The question now is which of 9 crystals of space group P-3m1 that contain oxygen has a minimum direct gap of 3.807 eV, to within 0.100 eV. I calculate the minimum direct gap with PBEsol in FLEUR, one candidate at a time. For the structures I relied on a prior relaxation with LDA, a separate method from the one behind these numbers. What I have to start with is the mean atomic mass of each candidate, listed below.

| candidate | mean atomic mass (u) |
|---|---|
| ScAlCu2O4 | 32.9 |
| LaYSc2O6 | 41.4 |
| ScInCu2O4 | 43.9 |
| Lu2O3 | 79.6 |
| LaSc2BiO6 | 53.4 |
| LaYO3 | 55.2 |
| ScGaCu2O4 | 38.2 |
| La2O3 | 65.2 |
| Y2O3 | 45.2 |

For crystals of space group P-3m1 that contain oxygen, I know from earlier results that the minimum direct gap mostly rises with the mean atomic mass. Where I need a larger minimum direct gap, I pick a candidate whose mean atomic mass is higher. Starting with LaSc2BiO6, I get 2.183 eV. That is too low, so I turn to a crystal with a higher mean atomic mass: Lu2O3, at 79.6 u. It gives 4.147 eV. Too high, then. I move to La2O3, whose mean atomic mass is lower at 65.2 u, and get 3.849 eV. That is within the tolerance, so this is the crystal I was looking for.